The question is which thickness of a film with (11-20) faces gives MgO (wurtzite) a minimum direct gap of 4.571 eV, to within 0.006 eV. I answered it with HSE06+D3(BJ) calculations in VASP. The structures were relaxed with PBEsol beforehand. Runs are only available at 5, 6.6, 8.3 and 9.9 Å.

I started at 5 Å and got 4.229 eV. The value from the first run, at the edge of the available settings, is too low. That leaves one direction only, and 8.3 Å gives 4.575 eV. This is within the tolerance, and the search is done.